Dependence of the density of SrCaTi2O6 (Cmcm) on biaxial strain in the (001) plane

This section determines the biaxial strain in the (001) plane at which the density of SrCaTi2O6 (Cmcm) reaches 4.64 g/cm³, within 0.01 g/cm³. The question is answered by calculations with PBEsol in CP2K. The set of permitted settings comprises -1, 0, +1 and +2 % and nothing beyond these.

The search begins at +2 %, where the result is 4.47 g/cm³. It is known that stretching a crystal usually lowers its density. As the value at this stage is too low, the search proceeds to +1 %, which gives 4.53 g/cm³. A linear estimate based on the last two results places the target near -0.8 %. The run is therefore made at -1 %, the closest available setting, and yields 4.64 g/cm³. With this result the target of 4.64 g/cm³ is met within the tolerance, and the search is complete.